The question for Si5Ge6Sn (Pm) is which strain along [100] under uniaxial stress puts its uniaxial stress at -1.274 GPa, allowing 0.200 GPa either way. We find out with r2SCAN calculations in VASP. Calculations were possible only at -1.6, -0.8, +0.8 and +1.6 %.

At +1.6 %, the first calculation gives 2.280 GPa.

The value so far is too high. Since more stretching needs more tensile stress, the next setting should lie on the side that corrects this, so we try -0.8 %, which gives -1.151 GPa.

Since the result now agrees with the target within the tolerance, no further runs are needed.